Among 8 films with (11-20) faces, the aim is to find one whose electron affinity equals 2.88 eV to within 0.06 eV. Candidates are calculated one after another with LDA in CP2K. Earlier calculations provide the band gap for all candidates. These values are collected below.

```
candidate           crystal structure   film  band gap (eV)
Cd2SeS(11-20)                    P3m1  8.4 Å            1.7
Y2O3(11-20)                     P-3m1  3.6 Å            2.8
AlBBiAs(11-20)                    R3m  7.9 Å            0.5
Al2CS(11-20)                      R3m  6.9 Å            1.1
Zn3Cd2Se2S3(11-20)                R3m  3.9 Å            2.5
GeSnTeS(11-20)                    R3m  8.3 Å            0.7
Cd2TeSe(11-20)                    R3m  4.5 Å            2.0
AlTlSeS(11-20)                    R3m  5.5 Å            1.9
```

Within films with (11-20) faces, earlier results link a larger band gap to a smaller value of electron affinity in most cases. The candidates are chosen accordingly.

The calculation for GeSnTeS(11-20), taken first, yields 4.24 eV.

Because the result is too high, AlTlSeS(11-20) is calculated next. Its band gap of 1.9 eV is larger, and it yields 3.65 eV.

The result lies above the target. The search therefore moves to Y2O3(11-20), whose band gap is larger at 2.8 eV, and obtains 2.03 eV.

A straight line through the last two results places the target at a band gap of about 2.3 eV. Of the remaining candidates, Zn3Cd2Se2S3(11-20) comes closest with 2.5 eV, and it gives 3.56 eV.

After four runs, the search is closed without a result. The rule used to guide it, combined with the values found, requires a band gap between 2.5 eV and 2.8 eV, and none of the candidates not yet tried lies in that range. Of the crystals computed, Zn3Cd2Se2S3(11-20) came closest, with 3.56 eV.